The aim is to find, among 8 crystals of space group I4/mmm that contain phosphorus, one with a density of 4.715 g/cm³ within 0.100 g/cm³. Candidates are calculated one after the other with PET-OMat-S in UPET 0.3.1.

For all candidates, the mean atomic mass is known in advance:

```
candidate	mean atomic mass (u)
SrCo2P2	53.5
CsTi2P2	58.1
GdPd2P2	86.4
Zr2TaP3	76.1
Ca4P2O	34.0
CaCo2P2	44.0
SrVP2	50.1
BaCo2P2	63.4
```

For crystals of space group I4/mmm that contain phosphorus, earlier results indicate that the density is mostly higher where the mean atomic mass is higher. The choice of candidates follows this.

The search begins with Zr2TaP3. Its density is 7.153 g/cm³. Above the target, the search moves to a lower mean atomic mass and takes SrCo2P2 (53.5 u). This gives 5.359 g/cm³. A linear estimate from the last two results places the target near a mean atomic mass of 45.4 u. The closest remaining candidate is CaCo2P2, at 44.0 u, with 5.151 g/cm³. Being above the target, this calls for a lower mean atomic mass. Ca4P2O, at 34.0 u, gives 2.575 g/cm³. After four runs, the search was closed without finding the sought crystal. The results indicate that a match requires mean atomic mass from 34.0 u to 44.0 u. None of the candidates not yet computed lies within these bounds. The best result was 5.151 g/cm³, obtained for CaCo2P2.